# Locating a target maximum gap near the Fermi level among aluminium-doped crystals

The question here is which of 13 aluminium-doped crystals has a maximum gap near the Fermi level of 2.11 eV, within 0.09 eV. The maximum gap near the Fermi level is calculated with PBEsol in the unnamed code, one candidate at a time.

Earlier calculations provide the distance to the site's neighbours of each candidate, and we list these values here.

| candidate | crystal structure | defect | mean distance to neighbours (Å) |
|---|---|---|---|
| Si5SnC6 | Cm | Al-doped, cell of 48 atoms | 1.9741 |
| SiGeSn2O8 | P2 | Al-doped, cell of 48 atoms | 1.9001 |
| SiGe5N8 | Pm | Al-doped, cell of 28 atoms | 1.8566 |
| GaAgSe2 | I-42d | Al-doped, cell of 40 atoms | 2.4056 |
| ZnCdSeS | R3m | Al-doped, cell of 32 atoms | 2.3481 |
| MgZn4O5 | C2/m | Al-doped, cell of 30 atoms | 1.9713 |
| SiGe4 | R-3m | Al-doped, cell of 70 atoms | 2.4564 |
| ZnIn2Se4 | I-4 | Al-doped, +0.75% biaxial strain in the (001) plane, cell of 35 atoms | 2.4243 |
| CaZnC2O6 | R-3 | Al-doped, cell of 40 atoms | 1.7688 |
| AgGaS2 | I-42d | Al-doped, cell of 64 atoms | 2.2664 |
| Zn2GaCuS4 | I-42m | Al-doped, cell of 32 atoms | 2.2908 |
| CuSnF6 | P-1 | Al-doped, cell of 32 atoms | 1.8478 |
| Pt2Bi2O7 | Fd-3m | Al-doped, cell of 44 atoms | 1.9591 |

Earlier results help here. Among aluminium-doped crystals, those whose distance to the site's neighbours is larger mostly have a maximum gap near the Fermi level that is smaller, and this guides the choice.

We begin with Al-doped GaAgSe2, which gives 0.31 eV. Since the result is too low, we move to Al-doped Si5SnC6, whose distance to the site's neighbours of 1.9741 Å is smaller. Its result is 0.81 eV. The value lies below the target, so the next candidate should have a smaller distance to the site's neighbours. We choose Al-doped CaZnC2O6 (1.7688 Å) and obtain 3.77 eV. A linear estimate from the last two results suggests a distance to the site's neighbours near 1.8839 Å. The closest remaining candidate is Al-doped SiGeSn2O8, at 1.9001 Å, which yields 2.13 eV. This is the crystal that was sought, so the search ends here.